**Which biaxial strain in the (0001) plane yields the wanted Fermi velocity in Ca2N (R-3m)**

The goal is the biaxial strain in the (0001) plane at which Ca2N (R-3m) has a Fermi velocity of 4.725 ×10⁵ m/s, to within 0.010 ×10⁵ m/s. Each run uses PBEsol in the unnamed plane-wave code. The choice of setting is limited to -1.5, -0.75, 0, +0.75 and +1.5 %.

A first calculation at 0 % gives 4.594 ×10⁵ m/s. The result lies below the target. Which way to move is not yet clear, so a second run follows at -1.5 %. It gives 4.726 ×10⁵ m/s. That is within the tolerance, so no further run is needed. Total: two runs.